Searching among crystals that contain phosphorus for a given maximum zone-centre phonon frequency without LO shift

Candidates from a set of 16 crystals that contain phosphorus are calculated in turn, with PBE in VASP 6.6.1, until one has a maximum zone-centre phonon frequency without LO shift within 10 cm⁻¹ of 693 cm⁻¹. Earlier calculations provide the following bulk modulus for the candidates.

| candidate | bulk modulus (GPa) |
|---|---|
| In4SbAsP2 (Amm2) | 49.1 |
| Al2SbP (P-4m2) | 62.9 |
| Al5P4N (Imm2) | 92.1 |
| Al5GaAs4P2 (Cm) | 71.4 |
| Li3P (P6_3/mmc) | 40.7 |
| BaCa2AsP (P4mm) | 27.9 |
| AlGa5As2P4 (P3m1) | 65.4 |
| Al3SbP2 (P3m1) | 67.5 |
| Al3InP4 (P-43m) | 76.7 |
| Ga5InP6 (Cm) | 72.6 |
| Mg4PI5 (P-62m) | 21.7 |
| Al4SbAsP2 (Amm2) | 67.9 |
| In4As3P (P3m1) | 50.6 |
| Al3PN2 (Cmc2_1) | 141.3 |
| ScInPN (P3m1) | 86.6 |
| Al4PN3 (Pm) | 146.9 |

In earlier results for crystals that contain phosphorus, the bulk modulus and the maximum zone-centre phonon frequency without LO shift mostly rise together: a higher bulk modulus comes with a higher maximum zone-centre phonon frequency without LO shift. The search uses this.

The first candidate is Al3PN2. Its maximum zone-centre phonon frequency without LO shift comes out as 649 cm⁻¹.

This is too low, so a crystal with a higher bulk modulus is next: Al4PN3, with 146.9 GPa. It gives 699 cm⁻¹.

This crystal is the one sought, and the search ends.